The question addressed was which of 13 crystals that contain aluminium attains a band gap of 1.61 eV, within 0.07 eV. The band gap was calculated successively for single candidates, using PBE+D3(BJ) with CP2K. The crystal structures had been relaxed beforehand with r2SCAN.

The following table lists the candidates together with their known mean atomic mass.

| candidate | structure | mean atomic mass (u) |
|---|---|---|
| AlGa2AsP2 | P3m1 | 50.5 |
| Al2InSb3 | Imm2 | 89.0 |
| AlIn5SbAs5 | Pm | 91.5 |
| AlIn5As5N | Pm | 82.5 |
| AlGaInAsP2 | Cm | 58.1 |
| AlSbAsP | P3m1 | 63.7 |
| AlGaInSb3 | Cc | 96.1 |
| Al2B3Sb5 | C2 | 69.5 |
| Al4GaP5 | Imm2 | 33.3 |
| Al2In3Sb5 | C2 | 100.7 |
| GaAlN2 | P-4m2 | 31.2 |
| Al2GaAsP2 | Cm | 43.4 |
| AlTlAsP | P3m1 | 84.3 |

For crystals that contain aluminium, it was found earlier that the band gap is mostly smaller where the mean atomic mass is higher. This trend is used in selecting candidates. For AlGaInSb3, calculated first, the result was 0.35 eV. Since the last result was too low, a candidate with a lower mean atomic mass was taken. For AlGaInAsP2 (58.1 u), 0.98 eV was obtained. The value falls short of the target. Accordingly, Al2GaAsP2, whose mean atomic mass is lower at 43.4 u, was calculated next and yielded 1.54 eV. The target of 1.61 eV is thus met within the tolerance, and the search is concluded after three runs.